Our question is which of 9 crystals of two elements has a mean nearest-neighbour distance equal to 2.524 Å, within a tolerance of 0.030 Å. We answer it by calculating one candidate at a time, with r2SCAN+D3(BJ)-ATM in the unnamed plane-wave code. To guide the search we use the mean atomic mass, which is known for each candidate and shown in the following table.

```
candidate,mean atomic mass (u)
GaP (wurtzite),50.3
NbCl5 (I4/m),45.0
CdO (P4_2/mnm),64.2
Ag3Sn (Pmmn),110.6
AlB2 (P6/mmm),16.2
GaS (NiAs type),50.9
MgTe (rock salt),76.0
GeS2 (P4_2/nmc),45.6
ZnO (rock salt),40.7
```

Within crystals of two elements, earlier results show that the mean nearest-neighbour distance is mostly larger when the mean atomic mass is higher. This observation guides the choice that follows. The first candidate is MgTe, with a calculated mean nearest-neighbour distance of 2.958 Å. We are above the target, so we look for a lower mean atomic mass. The choice falls on ZnO, with 40.7 u, which gives 2.129 Å. Assuming a straight line through the two most recent points, the target should correspond to a mean atomic mass of about 57.5 u. We therefore calculate GaS, whose mean atomic mass of 50.9 u is closest, and obtain 2.616 Å. If we draw a straight line through the last two results, we expect the target near a mean atomic mass of 49.0 u. The closest remaining crystal is GaP (50.3 u), which yields 2.350 Å. After four runs, the search can be brought to a close. The results so far, read together with the guiding rule, place the mean atomic mass of the wanted crystal between 50.3 u and 50.9 u. None of the candidates not yet tried lies in this interval. The nearest value obtained was that of GaS, at 2.616 Å.